Among 9 gallium-doped crystals, one with a substitution energy of 2.43 eV, within 0.10 eV, is sought. The substitution energy is obtained with PBEsol in the unnamed code, one candidate per run.

The table lists the change in volume per atom of each candidate, taken from earlier calculations.

| candidate | crystal structure | defect | change in volume (%) |
|---|---|---|---|
| LaSi2 | I4_1/amd | Ga-doped, cell of 30 atoms | 0.31 |
| Mg2TiGeO6 | R3 | Ga-doped, cell of 40 atoms | 0.64 |
| InMo6As | Pm-3 | Ga-doped, cell of 32 atoms | -1.14 |
| Al3Ru2 | I4/mmm | Ga-doped, cell of 45 atoms | 0.02 |
| Nb3Sn | Pm-3n | Ga-doped, cell of 32 atoms | -0.90 |
| B13C2 | R-3m | Ga-doped, cell of 60 atoms | 2.18 |
| HfSiC2 | Cmc2_1 | Ga-doped, +1.5% biaxial strain in the (10-10) plane, cell of 32 atoms | 0.55 |
| AlPt | P2_13 | Ga-doped, cell of 32 atoms | 0.94 |
| YSi2 | I4_1/amd | Ga-doped, cell of 54 atoms | 0.18 |

Among gallium-doped crystals, a larger change in volume per atom has mostly gone with a higher substitution energy in earlier results. The choice of candidates follows this trend.

The first candidate is Ga-doped YSi2, with a substitution energy of -0.24 eV. The value falls short of the target, so the search moves to a larger change in volume per atom. Ga-doped B13C2, at 2.18 %, gives 2.42 eV. With this result the target of 2.43 eV is met, and the search stops after two runs.